Finding which of the crystals of space group P3m1 that contain oxygen reach a wanted effective electron mass

Among 10 crystals of space group P3m1 that contain oxygen, a crystal with an effective electron mass of 1.25 mₑ is sought, with a tolerance of 0.04 mₑ. Each candidate is calculated in turn, using PBEsol in VASP.

The band gap of each candidate is known from earlier calculations. The following table lists these values.

```
candidate,band gap (eV)
Rb2KTaNb2O9,2.2
HfSiSn2O8,2.8
RbK2Nb3O9,2.2
Hf2TiSnO8,3.8
Mg3ZnSiGeO8,3.3
La5ScO9,3.3
LuYBi2O6,2.1
Zn3BeO4,1.2
Hf3SnO8,3.9
Hf2SnPb3O9,3.0
```

Earlier results for crystals of space group P3m1 that contain oxygen point to a relation between band gap and effective electron mass. A larger band gap mostly comes with a larger effective electron mass. The search is guided by this relation.

Beginning with LuYBi2O6, the calculated effective electron mass is 0.45 mₑ. A result that is too low calls for a larger band gap. The candidate Hf2TiSnO8 has 3.8 eV. It yields 1.25 mₑ. The search concludes with Hf2TiSnO8. Its result of 1.25 mₑ meets the target of 1.25 mₑ.